# Finding the share of O replaced by H that gives SiO2 (rutile) a target maximum gap near the Fermi level

At which share of O replaced by H does the maximum gap near the Fermi level of SiO2 (rutile) reach 3.0 eV, within 0.1 eV? Calculations with r2SCAN in GPAW answer this. Calculations are available only at the following settings: 0, 6.25, 12.5 and 25 %.

The search begins at 12.5 %, with a result of 3.2 eV. This is too high, and one run does not show which way to go. A second run at 25 % gives 3.0 eV. That falls within the tolerance, which ends the search. It took two runs in total.